**Crystals of space group P6/mmm: matching a target density**

Target: a density of 6.2 g/cm³, within 0.2 g/cm³. The candidates are 9 crystals of space group P6/mmm. Their density is calculated one by one with r2SCAN in the unnamed code. The table below gives the known mean atomic mass of each candidate.

```
candidate	mean atomic mass (u)
ScC2	23.0
LaZn2	89.9
In2Ni3Au	100.4
TiNbB4	30.7
HfCo6Ge6	74.5
MnB2	25.5
Cu2W	103.6
ZrBe5	22.7
SrZn5	69.1
```

Earlier results cover crystals of space group P6/mmm. In them, a higher density usually accompanies a higher mean atomic mass. That trend guides which candidate comes next.

First candidate: In2Ni3Au. The calculation gives 10.0 g/cm³.

That is too high. The next candidate has a lower mean atomic mass. It is HfCo6Ge6, with a mean atomic mass of 74.5 u. It gives 9.6 g/cm³.

The result is above the target. So a crystal with a lower mean atomic mass comes next: TiNbB4, at 30.7 u. It yields 5.7 g/cm³.

This lies below the target. The search moves to a higher mean atomic mass. The candidate is SrZn5 (69.1 u), and it gives 6.3 g/cm³.

This is the crystal sought. The search is complete.